The goal is a lattice parameter a of 4.8156 Å, within 0.0100 Å, for Ge2CO6 (C222). The setting to adjust is the pressure, and each run uses PBE in the unnamed code. Runs can only be set up at the following settings: 0, 2.5, 5 and 7.5 GPa.

The search begins at 0 GPa, which gives 5.0820 Å. So far the result is too high, and it is known that pressure usually shortens the lattice parameters. The search therefore continues with 2.5 GPa and obtains 5.0046 Å.

From a linear estimate based on the last two runs, the target lies near 8.6 GPa. The closest setting we can use is 7.5 GPa, giving 4.8160 Å. At 7.5 GPa, with 4.8160 Å, the target of 4.8156 Å is met. The search took three runs.